# Finding a crystal with a specified minimum direct gap among crystals that contain magnesium

This search looks for a minimum direct gap of 1.75 eV, within 0.07 eV, among 9 crystals that contain magnesium. Each candidate is calculated in turn with WC in GPAW. Structural relaxation preceded these calculations and used r2SCAN. The mean atomic mass is already known for every candidate, as listed below.

| candidate | structure | mean atomic mass (u) |
|---|---|---|
| Mg2Bi2O7 | C2/m | 52.6 |
| Mg2ScNbO6 | P4/mmm | 28.2 |
| MgCd2Te3 | P3m1 | 105.3 |
| Mg3ZnO4 | P4/mmm | 25.3 |
| Mg2Hg2Te3S | Pmm2 | 108.1 |
| Mg3ZnSe4 | P4/mmm | 56.8 |
| Mg3ZnS4 | P4/mmm | 33.3 |
| Mg4Te3Se | P-4m2 | 69.9 |
| MgSc4ZnSe8 | F-43m | 64.4 |

Earlier results for crystals that contain magnesium show that a higher mean atomic mass mostly goes with a smaller minimum direct gap. This trend guides the choice of candidates. The search begins with Mg3ZnS4. Its minimum direct gap is 1.58 eV. The result undershoots. A lower mean atomic mass should help, so we take Mg2ScNbO6 (28.2 u). It returns 1.78 eV. This lies within the tolerance, so this crystal is the one looked for.